For AlB3N4 (Imm2), the lattice parameter a depends on the pressure. Runs with PBE+D3(BJ) in Quantum ESPRESSO are used to find where it equals 2.634 Å, within 0.001 Å. Calculations can be run only at the settings 0, 1.5, 3, 4.5 and 6 GPa.

We begin at 0 GPa. The result is 2.639 Å. The value so far is too high. It is known that pressure usually shortens the lattice parameters. The next setting is therefore 1.5 GPa, on the side this points to. It gives 2.634 Å. This meets the target of 2.634 Å within the tolerance. The search stops after two runs.